Search among crystals that contain tin for a target effective electron mass

We search 10 crystals that contain tin for an effective electron mass of 0.38 mₑ within 0.02 mₑ. The effective electron mass of each candidate is calculated separately with PBE in ABINIT. All crystal structures had previously been relaxed using PBEsol.

We list the band gap of the candidates in the table below. The values are taken from earlier calculations.

```
candidate   structure  band gap (eV)
Cd5SnSe4S2       P3m1          0.682
SnO2             C2/c          1.230
Si7SnC8          P3m1          0.932
SrSnF4           R-3m          3.525
HfSiSn2O8        Cmmm          2.222
SnO2         I4_1/amd          1.567
Ca6SnO8         Fm-3m          3.348
Cs2SnI3Br3       Fmm2          0.324
Cs4SnS4         P-43m          2.409
Si5Sn3          P-43m          0.478
```

For crystals that contain tin, earlier results link the band gap to the effective electron mass. Those with a larger band gap mostly have a larger effective electron mass. The search makes use of this trend.

For Cs4SnS4, the first candidate, the effective electron mass is 0.57 mₑ.

This result is too high, so the next candidate should have a smaller band gap. It is Si7SnC8, with a band gap of 0.932 eV, and gives 0.38 mₑ.

This value is within the tolerance. The search ends with this crystal, after two runs.